This example shows how to search 8 crystals of space group C2/c for a minimum direct gap of 1.1 eV, to within 0.2 eV, by calculating the minimum direct gap of one candidate at a time with PBE in VASP.

The table below lists the volume per atom of each candidate, taken from earlier calculations.

\begin{tabular}{lr}
\hline
candidate & volume per atom (Å³) \\
\hline
TaBiSe4 & 32.777 \\
CsBiO2 & 26.195 \\
Y2GeO5 & 14.576 \\
NaAlSi2O6 & 10.436 \\
Ta2O5 & 12.414 \\
CO2 & 7.974 \\
Cu2Te & 24.920 \\
CaAlF5 & 13.611 \\
\hline
\end{tabular}

A helpful pattern from earlier results on crystals of space group C2/c is that a larger volume per atom usually comes with a smaller minimum direct gap. We follow it when choosing.

We begin with Ta2O5, which gives a minimum direct gap of 3.2 eV. That is too high, so we pick a crystal with a larger volume per atom: CsBiO2, whose volume per atom is 26.195 Å³. It gives 2.4 eV. Too high. Following the rule of thumb, we move to a larger volume per atom and try TaBiSe4 (32.777 Å³), which gives 0.8 eV. It is worth pausing to see why we stop here. The guiding rule, together with what we have calculated, tells us that volume per atom ought to lie between 26.195 Å³ and 32.777 Å³. When we check the remaining candidates, none of them does. The best result we obtained was for TaBiSe4, at 0.8 eV, after three runs in all.